The task was to identify which of 14 crystals that contain aluminium has a minimum direct gap of 0.75 eV within 0.10 eV. The minimum direct gap was computed successively for individual candidates with r2SCAN+D3(BJ)-ATM in the unnamed plane-wave code.

The following table gives the formation energy of the candidates, taken from earlier calculations.

| candidate | structure | formation energy (eV/atom) |
|---|---|---|
| Ba2NbAlO6 | P4/mmm | -3.212 |
| Al3Sb2As | P3m1 | -0.314 |
| CaAlNO | Pmc2_1 | -2.258 |
| Li3AlGa2S6 | C2 | -1.119 |
| Ba2TaAlO6 | Fm-3m | -3.345 |
| YSc2AlN4 | Cm | -1.853 |
| BaZrAl2O6 | R32 | -3.196 |
| AlIn5N6 | P31m | -0.372 |
| Al2InBP4 | R3m | -0.311 |
| Al2GaIn2Sb5 | R3m | -0.201 |
| Sc3AlN4 | R-3m | -2.007 |
| Al3GaSb2AsP | Pm | -0.381 |
| LaLuAl2O6 | R32 | -3.603 |
| Al2InSbP2 | P3m1 | -0.414 |

Earlier results for crystals that contain aluminium show that those with a higher formation energy mostly have a smaller minimum direct gap. This trend was used to guide the choice among the candidates. We began with Ba2NbAlO6, for which the minimum direct gap is 1.13 eV. Since the result is too high, BaZrAl2O6, whose formation energy is higher at -3.196 eV/atom, was calculated next, giving 3.54 eV. The result for BaZrAl2O6 runs counter to the rule of thumb, and the formation energy therefore cannot be the only consideration. To lower the result, we selected a crystal with a higher formation energy: Li3AlGa2S6, at -1.119 eV/atom. Its calculation yields 2.31 eV. With the value above the target, the search moved to Al2GaIn2Sb5, a crystal with a higher formation energy (-0.201 eV/atom), which gives 0.28 eV. Linear estimation from the two most recent results points to a formation energy of about -0.414 eV/atom. Among the remaining crystals, Al2InSbP2, with -0.414 eV/atom, is closest and gave 1.03 eV. Fitting a straight line to the last two points, the target corresponds to a formation energy near -0.334 eV/atom. Al3Sb2As, at -0.314 eV/atom, is the nearest candidate left and yields 0.72 eV. This crystal thus satisfies the target of 0.75 eV within the tolerance and is the one sought.